To find which of 13 crystals that contain silicon reaches a transverse speed of sound of 1.79 km/s (within 0.10 km/s), candidates were run one by one with GFN1-xTB in tblite 0.8.0.

Earlier calculations give the mean nearest-neighbour distance for every candidate, as listed below.

```json
[
  {"candidate": "Si3Ge3PbC (P3m1)", "mean nearest-neighbour distance (Å)": 2.2848},
  {"candidate": "Si5PbC6 (P31m)", "mean nearest-neighbour distance (Å)": 1.9509},
  {"candidate": "Si6GeSn5 (P31m)", "mean nearest-neighbour distance (Å)": 2.4664},
  {"candidate": "SiGe (P3m1)", "mean nearest-neighbour distance (Å)": 2.4567},
  {"candidate": "Si2Sn (I4_1/amd)", "mean nearest-neighbour distance (Å)": 2.4605},
  {"candidate": "SiGe2 (P3m1)", "mean nearest-neighbour distance (Å)": 2.4695},
  {"candidate": "TiSi5N8 (F-43m)", "mean nearest-neighbour distance (Å)": 1.8642},
  {"candidate": "HfSi4C5 (Cm)", "mean nearest-neighbour distance (Å)": 1.9438},
  {"candidate": "ZrSi4GeN8 (Pm)", "mean nearest-neighbour distance (Å)": 1.7751},
  {"candidate": "SiSn (P-3m1)", "mean nearest-neighbour distance (Å)": 2.5422},
  {"candidate": "NbSi3C4 (P-4m2)", "mean nearest-neighbour distance (Å)": 1.9414},
  {"candidate": "ZrSi4GeN8 (I-4)", "mean nearest-neighbour distance (Å)": 1.7797},
  {"candidate": "SiGe3Sn2 (Cmc2_1)", "mean nearest-neighbour distance (Å)": 2.4905}
]
```

Within crystals that contain silicon, the mean nearest-neighbour distance and the transverse speed of sound have tended to move in opposite directions: those with a larger mean nearest-neighbour distance mostly have a lower transverse speed of sound. This informs the choice.

First up is TiSi5N8, at 5.88 km/s. The value is above target. A larger mean nearest-neighbour distance should help, so SiSn (mean nearest-neighbour distance 2.5422 Å) was run next and gives 1.84 km/s. This is the crystal the search was looking for, so it ends here.